**Which of the crystals of space group C2 that contain oxygen has the wanted band gap**

Which of 12 crystals of space group C2 that contain oxygen has a band gap of 3.9 eV, within 0.1 eV? The band gap is calculated with r2SCAN in VASP, one candidate at a time. All structures were first relaxed with PBE. Only then were the listed properties calculated, with a different method. The mean atomic mass of each candidate is already known and is listed in the table below.

```
candidate     mean atomic mass (u)
NaYC2O6                       23.2
Al3As2PO12                    25.2
LaYTa2O8                      59.8
Cs2BiSbO4                     82.6
TaNbAg2O6                     58.6
YScTa2O8                      52.0
Cs2BiPO4                      71.2
LiTaNbAgO6                    48.5
Li4NbSbO6                     28.2
Cs2BiAsO4                     76.7
CsRbTl2Bi4O8                  99.4
HfSi2SnO8                     40.1
```

To choose among the candidates, we use what earlier results for crystals of space group C2 that contain oxygen show: a higher mean atomic mass mostly comes with a smaller band gap. For Al3As2PO12, the first candidate, the calculated band gap is 4.7 eV. The value is too high. A higher mean atomic mass should help, so LiTaNbAgO6 (48.5 u) is next. Its result is 2.7 eV. A linear estimate through the last two results gives a mean atomic mass of about 34.5 u. Next is HfSi2SnO8, with 40.1 u, the closest among the remaining candidates. The result is 4.0 eV. This is close enough to 3.9 eV, so this crystal is the answer to the search.